Using PBE+D3(BJ) in VASP, we calculate the elastic constant C13 of one candidate after another from 8 elemental crystals until one comes within 0.9 GPa of 11.4 GPa.

Each candidate's mean nearest-neighbour distance, known from earlier work of this kind, is given in the table that follows.

```json
[
  {"candidate": "S", "structure": "P3_221", "mean nearest-neighbour distance (Å)": 2.077},
  {"candidate": "Te", "structure": "P3_221", "mean nearest-neighbour distance (Å)": 2.917},
  {"candidate": "Se", "structure": "P3_221", "mean nearest-neighbour distance (Å)": 2.445},
  {"candidate": "As", "structure": "R-3m", "mean nearest-neighbour distance (Å)": 2.538},
  {"candidate": "Se", "structure": "P3_121", "mean nearest-neighbour distance (Å)": 2.444},
  {"candidate": "In", "structure": "I4/mmm", "mean nearest-neighbour distance (Å)": 3.300},
  {"candidate": "Te", "structure": "P3_121", "mean nearest-neighbour distance (Å)": 2.917},
  {"candidate": "S", "structure": "P3_121", "mean nearest-neighbour distance (Å)": 2.077}
]
```

The choice is guided by earlier results for elemental crystals, in which those with a larger mean nearest-neighbour distance mostly have a higher elastic constant C13 as well.

For the first candidate, In, the elastic constant C13 comes out at 39.5 GPa.

That is too high, so the next candidate is a crystal with a smaller mean nearest-neighbour distance: S (P3_221), whose mean nearest-neighbour distance is 2.077 Å. It gives 11.1 GPa.

The result fits the target, so this is the crystal in question. In all, two runs were made.